To identify a crystal with a maximum zone-centre phonon frequency without LO shift of 202.8 cm⁻¹ (tolerance 20.0 cm⁻¹) among 15 crystals of four elements, PET-OMat-S calculations were run in UPET for one candidate at a time.

The mean nearest-neighbour distance of each candidate, known from earlier calculations, is listed below.

| candidate | structure | mean nearest-neighbour distance (Å) |
|---|---|---|
| InBPN | P3m1 | 1.8261 |
| Pd7IrSi6Ge2 | Pm | 2.4561 |
| ZrHfSiGe | Pmm2 | 2.7322 |
| AlGa2PN2 | P3m1 | 2.0053 |
| Co3Ni5Si3Ge | Pm | 2.3238 |
| Li2IrWO6 | R-3 | 1.9593 |
| ZrHf4Ta3Si8 | Pmm2 | 2.6613 |
| InAgSeS | R3m | 2.7546 |
| CoPtRu2Si8 | R3m | 2.3906 |
| LiScTeS | Pmm2 | 2.5164 |
| ZnAlSbSe | R3m | 2.5381 |
| KGdMo2O6 | P4/mmm | 2.1673 |
| Mg2Co3Ni3C2 | P-4m2 | 2.0472 |
| GaInBiP | R3m | 2.5342 |
| ZrVSiC | R3m | 2.2580 |

Candidates were selected using the trend found earlier for crystals of four elements: a larger mean nearest-neighbour distance mostly came with a lower maximum zone-centre phonon frequency without LO shift. The initial candidate, CoPtRu2Si8, gave a maximum zone-centre phonon frequency without LO shift of 361.2 cm⁻¹. The value was above the target. A crystal with a larger mean nearest-neighbour distance, ZrHf4Ta3Si8 at 2.6613 Å, was calculated next and yielded 360.8 cm⁻¹. The next candidate, InAgSeS, was chosen for its larger mean nearest-neighbour distance of 2.7546 Å, because the previous value was too high. It gave 210.5 cm⁻¹. This matched the target of 202.8 cm⁻¹ within the tolerance, so this crystal was the one being looked for.